You vary the pressure for ScGaO3 (R3c) until its band gap comes to 4.18 eV within 0.03 eV. The calculations run in FLEUR MaX-R8.1 with PW91. The structures come from an earlier relaxation with PBE, not with the method used here. For this task, you pick your runs from 0, 2.5, 5, 7.5 and 10 GPa and from nothing else.

You start at 0 GPa and obtain 3.63 eV. The first value is too low, and the setting behind it already lies at the edge of the range. The remaining candidates all lie on one side, and 5 GPa comes next. It yields 3.92 eV.

A linear estimate from the last two runs points to about 9.5 GPa. You take the closest setting, 10 GPa, and get 4.18 eV. With this result the search is complete.